The strain along [1-100] under uniaxial stress at which the volume per atom of Ba4Ta2O9 (P6_3/m) reaches 17.692 Å³, within 0.010 Å³, is sought. It is determined by calculations with r2SCAN in the unnamed code. Calculations are available only at the settings -2.4, -1.2, 0, +1.2 and +2.4 %.

At 0 %, a value of 17.725 Å³ is obtained. The current value being too high, the next setting is taken on the side indicated by the fact that stretching a crystal usually gives it more volume. At −2.4 %, 17.593 Å³ is found. The results at −2.4 % and 0 % bracket the target. The next run, at −1.2 %, yields 17.663 Å³. No available setting gives a result within the tolerance. The target of 17.692 Å³ lies between the results for −1.2 % and 0 %, which are neighbouring settings, but neither result is close enough. The closest is obtained at −1.2 %, with 17.663 Å³. A straight line between the two results reaches the target at about −0.6 %.